This entry tracks the search for the number of layers that brings the minimum direct gap of GeSe (Pnma) to 0.86 eV, within 0.01 eV, using LDA calculations in GPAW. The crystal structures were relaxed with rev-vdW-DF2 before these calculations. The available runs cover 1, 2, 3 and 4 layers, and nothing in between or beyond.

The search begins at 2 layers, with a result of 0.93 eV.

That is too high, and one run doesn't show which way to go, so a second run follows at 3 layers. It gives 0.85 eV. This lands within the tolerance around the target of 0.86 eV, so no further runs are needed.